### Finding the share of Si replaced by Al that gives HfTiSi4 (Amm2) a desired distance to the site's neighbours

The aim here is to find the share of Si replaced by Al at which HfTiSi4 (Amm2) has a distance to the site's neighbours of 2.6902 Å to within 0.0020 Å. We address this with PBE in VASP. Runs are available at 0, 5, 12.5 and 25 % and at no other settings.

Our first calculation was done at 25 %. It yields 2.7036 Å. Because the first run was already at a limit of the range and came out too high, the remaining choices all fall on one side. 12.5 % was next in line and produced 2.6904 Å. This is close enough to 2.6902 Å to satisfy the tolerance, and the search stops at this point.